Which of 10 crystals that contain germanium had an effective hole mass of 1.75 mₑ, within 0.09 mₑ? The effective hole mass was calculated for one candidate at a time with PBEsol in the unnamed plane-wave code.

For each candidate, the band gap was known from previous calculations. These values are collected in the following table.

```
candidate     structure  band gap (eV)
ZrGePb2O6          Amm2            2.4
Mg2Ge2AsP3           C2            1.2
Ca2SiGeO6         Fm-3m            2.1
GeTe                R3m            0.4
Ti2Pt2SiGe        P-4m2            0.9
Al3GaGeSb2Te         Cm            0.6
Cd4SiGeO8           I-4            1.4
HfGeSn2O8            Pm            1.7
ZrGeO4         I4_1/amd            4.3
Zn2GeO3            Imm2            0.9
```

Earlier results for crystals that contain germanium showed that those with a larger band gap mostly had a larger effective hole mass, and this guided the choice.

The first candidate was HfGeSn2O8, with an effective hole mass of 2.37 mₑ.

The value was too high, pointing to a smaller band gap. The next candidate, Ti2Pt2SiGe with 0.9 eV, gave 0.70 mₑ.

Joining the last two results with a straight line suggested a band gap near 1.4 eV. Cd4SiGeO8, at 1.4 eV, was the nearest remaining choice and gave 1.77 mₑ.

This was the crystal in question, since its value lay within the tolerance of the target.